Goal: find the biaxial strain in the (001) plane that brings the volume per atom of W2Si3Ge (Amm2) to 14.10 Å³, give or take 0.03 Å³. Method: PBEsol, code: VASP. Calculations can be done at -0.8, 0, +0.8 and +1.6 %, and at no other setting.

At 0 % the result is 13.76 Å³. The current result is too low. It helps to recall that stretching a crystal usually gives it more volume. Following that, we moved to +1.6 %, with a result of 14.12 Å³. This is within the tolerance, and the search is complete after two runs.